The task was to find which of 11 crystals of the CsCl type had a linear thermal expansion coefficient at 300 K of 21 ×10⁻⁶/K, within 1 ×10⁻⁶/K. The linear thermal expansion coefficient at 300 K was calculated with PBEsol in Quantum ESPRESSO 7.5 for one candidate at a time. Earlier calculations had given the Debye temperature for every candidate. The values were as follows.

<table>
<tr><th>candidate</th><th>elastic Debye temperature (K)</th></tr>
<tr><td>CaPd</td><td>231.1</td></tr>
<tr><td>InPd</td><td>231.8</td></tr>
<tr><td>BePd</td><td>432.2</td></tr>
<tr><td>ScRu</td><td>365.5</td></tr>
<tr><td>NbMo</td><td>401.5</td></tr>
<tr><td>MnSi</td><td>651.2</td></tr>
<tr><td>CsI</td><td>119.5</td></tr>
<tr><td>AlRu</td><td>532.5</td></tr>
<tr><td>MgHg</td><td>153.0</td></tr>
<tr><td>YMg</td><td>274.1</td></tr>
<tr><td>HfRu</td><td>356.3</td></tr>
</table>

For crystals of the CsCl type, earlier results had shown that the Debye temperature and the linear thermal expansion coefficient at 300 K mostly moved in opposite directions, with a higher Debye temperature giving a smaller linear thermal expansion coefficient at 300 K. We relied on this when choosing.

InPd was taken first, and its linear thermal expansion coefficient at 300 K came out at 17 ×10⁻⁶/K. Because the last result was too low, MgHg, with a lower Debye temperature of 153.0 K, was calculated next and gave 25 ×10⁻⁶/K. A straight line through the last two results put the target at a Debye temperature of about 192.4 K. Of the candidates left, CaPd came nearest, at 231.1 K, and it gave 18 ×10⁻⁶/K. No crystal was found. The guiding rule, together with the values obtained so far, narrowed the expected Debye temperature to the range from 153.0 K to 231.1 K, yet no candidate left untried lay within it. The nearest value came from CaPd, which gave 18 ×10⁻⁶/K.